Problem: at which biaxial strain in the (001) plane does the in-plane stress of Zn3SbP (Pmm2) reach -1.28 GPa, within 0.20 GPa? Calculations with PBEsol in VASP answer this. Admissible settings: -2.4, -1.2, +1.2 and +2.4 %. No intermediate values can be computed.

A first calculation at +1.2 % returns 1.13 GPa. The last result is too high, and more stretching needs more tensile stress. Accordingly, -1.2 % is tried next. It yields -1.25 GPa. This meets the target -1.28 GPa within the tolerance. The search ends, having taken two runs.